**A target band gap among crystals with the cubic perovskite structure that contain chlorine**

Which of 8 crystals with the cubic perovskite structure that contain chlorine has a band gap of 0.7 eV, within 0.1 eV? We calculate the band gap one candidate at a time with r2SCAN in VASP. For each candidate, the mean atomic mass is known in advance:

```
candidate  mean atomic mass (u)
NaZnCl3                   38.94
HfPdCl3                   78.25
RbZnCl3                   51.44
KSrCl3                    46.61
AgWCl3                    79.61
NaCdCl3                   48.35
TlSnCl3                   85.89
ZnTlCl3                   75.22
```

Earlier results for crystals with the cubic perovskite structure that contain chlorine show that those with a higher mean atomic mass mostly have a smaller band gap. We use this to guide the choice.

1. The first candidate is ZnTlCl3, with a band gap of 2.3 eV.
2. The last value is too high. A higher mean atomic mass points to TlSnCl3, at 85.89 u, which gives 0.7 eV.

This is the crystal we were looking for, so the search ends here.